**The biaxial strain in the (001) plane at which InSb (rock salt) reaches a chosen density**

We look for the biaxial strain in the (001) plane that brings the density of InSb (rock salt) to 7.236 g/cm³, allowing a deviation of 0.008 g/cm³. The runs are LDA calculations carried out in CP2K. Calculations are available only at 0, +0.5, +1 and +1.5 %, so the answer has to be chosen from among these settings.

The first run, at 0 %, gives 7.288 g/cm³. The result up to now is too high. It is known that stretching a crystal usually lowers its density, so the setting should be changed in that sense, and we therefore try +1 %, obtaining 7.181 g/cm³. Drawing a straight line through the last two results, we expect the target near +0.49 %. We therefore run at +0.5 %, the closest available setting, and obtain 7.234 g/cm³. This is within the tolerance, so the search ends here after three runs.

Taken together, the runs described so far are these, listed in the order in which they were performed:

```json
[
  {"strain (%)": 0, "density (g/cm³)": 7.288},
  {"strain (%)": 1, "density (g/cm³)": 7.181},
  {"strain (%)": 0.5, "density (g/cm³)": 7.234}
]
```